To determine the biaxial strain in the (001) plane at which RbOs2O6 (Fd-3m) attains a volume per atom of 14.121 Å³, within 0.020 Å³, a series of PBEsol calculations was carried out in VASP. Calculations are available only at -2.25, -1.5, -0.75 and 0 %, so the search is confined to these settings.

Starting at -0.75 %, the calculation gives 14.380 Å³. It is known that stretching a crystal usually gives it more volume. As the result so far was too high, the search continued with -2.25 %, yielding 14.119 Å³. This is close enough to the target of 14.121 Å³, and the search ended after two runs.